### Finding the pressure that gives GeO2 (rutile) a target density

We determine the pressure at which the density of GeO2 (rutile) reaches 6.045 g/cm³ within 0.020 g/cm³, using MACE-MPA-0 calculations in MACE. We considered exclusively the values 0, 3, 6, 9 and 12 GPa.

At 0 GPa, the initial calculation yields 5.953 g/cm³. Because pressure raises the density, a result that is too low points to 6 GPa as the next setting. This run gives 6.122 g/cm³. A straight line through the last two runs reaches the target near 3.3 GPa. The nearest available setting, 3 GPa, gives 6.040 g/cm³. Agreement with the target of 6.045 g/cm³ is within the tolerance, which concludes the search after three runs.

Below, the runs appear in the order in which they were made.

```
pressure (GPa)	density (g/cm³)
0	5.953
6	6.122
3	6.040
```